At which biaxial strain in the (001) plane does the minimum direct gap of KSbS2 (C2/c) reach 2.551 eV, within 0.020 eV? We answer this with GLLB-SC calculations in GPAW 26.7.0. All structures come from a prior relaxation with PBEsol. The workflow accepts only -2, -1, 0, +1 and +2 % as settings, so the answer has to come from this list.

We begin with 0 %, which gives 2.639 eV.

Since the value is too high and one point gives no direction, we add a run at −1 %, which yields 2.555 eV. This meets the target of 2.551 eV within the tolerance, which ends the search after two runs.